Which of the crystals of three elements meets a set volume per atom

Among 8 crystals of three elements, one with a volume per atom of 12.74 Å³, within 0.30 Å³, was sought. Candidates were calculated one after another with PW91 in VASP 6.6.1. The candidates and their known mean atomic masses are listed below.

```
candidate,structure,mean atomic mass (u)
SrAuSi3,I4mm,73.77
KNbO3,cubic perovskite,36.00
LaRhGe3,I4mm,91.94
TlCu2S2,I4/mmm,79.12
BaTiO3,Amm2,46.64
Sr3SnO,Pm-3m,79.51
Li3BrO,Pm-3m,23.34
BPO4,I-4,17.63
```

Earlier results for crystals of three elements showed that those with a higher mean atomic mass mostly had a larger volume per atom. This trend guided the choice of candidates.

1. The search began with BaTiO3, which gave 13.47 Å³.
2. Since the value exceeded the target, KNbO3 was chosen for its lower mean atomic mass of 36.00 u. Its result was 13.03 Å³.

With this result inside the tolerance, the crystal was identified and no further candidates were examined. The search used two runs.